The goal is to find the share of Br replaced by I that brings the lattice parameter a of CsBr (CsCl type) to 4.5420 Å, with a tolerance of 0.0100 Å. Each run is a PBE calculation in VASP 6.6.1. The available runs cover 0, 25, 50, 75 and 100 %, and no other settings.

Starting at 75 %, we obtain 4.6106 Å. That is too high. One run does not show which way to go, so the second run is at 100 %. It gives 4.6702 Å.

Fitting a straight line through the last two runs gives about 46 % for the target. The next run is therefore at 50 %, the nearest available setting, and gives 4.5461 Å. The result is within the tolerance, and the search is finished after three runs.

The table gives the complete set of runs described above, from first to last.

| share replaced (%) | a (Å) |
|---|---|
| 75 | 4.6106 |
| 100 | 4.6702 |
| 50 | 4.5461 |